The question is at which share of Mo replaced by W the density of Mo (bcc) reaches 15.305 g/cm³, within 0.500 g/cm³. Calculations with PBEsol in VASP answer it. No settings other than 0, 25, 50, 75 and 100 % were accessible to the calculations.

The initial run at 100 % yields 19.414 g/cm³.
The first run, at the extreme end of the available settings, gives a value above the target, so only the settings on one side remain. The next is 50 %, which gives 14.966 g/cm³.
This lies within the tolerance, and the search ends after two runs.
Interpolation between the runs puts exactly 15.305 g/cm³ at about 53.8 %.